The question is which biaxial strain in the (010) plane brings the volume per atom of Ga4As3P (Pc) to 22.45 Å³, within 0.07 Å³. Runs with PBEsol in VASP 6.6.1 are used to find it. The calculations are available only at the following settings: 0, +1, +2 and +3 %.

The search begins at 0 %, which gives 21.99 Å³. The value obtained so far was too low. It is known that stretching a crystal usually gives it more volume. The next run therefore used +2 %, on the side this points to. It gave 22.65 Å³. A linear estimate from the last two results points to about +1.4 %. The run at +1 %, the closest available setting, gives 22.31 Å³. Between the neighbouring settings +1 % and +2 %, the result passes the target of 22.45 Å³. Neither of the two results is close enough to count. The closest is the one for +1 %, at 22.31 Å³. The target would be reached at about +1.4 % if the result varied linearly between them.